Goal: the biaxial strain in the (001) plane where KNbO3 (cubic perovskite)'s band gap comes to 1.927 eV, within 0.008 eV. Calculations are done with LAK in VASP. Runs are possible only at 0, +0.75, +1.5 and +2.25 %.

The calculation at 0 % comes first. It gives 1.980 eV. The first value was too high, and it came from an end setting. Only one direction is open. The next run uses +1.5 % and gives 1.868 eV. From the last two runs, a straight line puts the target at about +0.71 %. The nearest setting is +0.75 %. There we get 1.925 eV. The value lies within the tolerance, so we stop.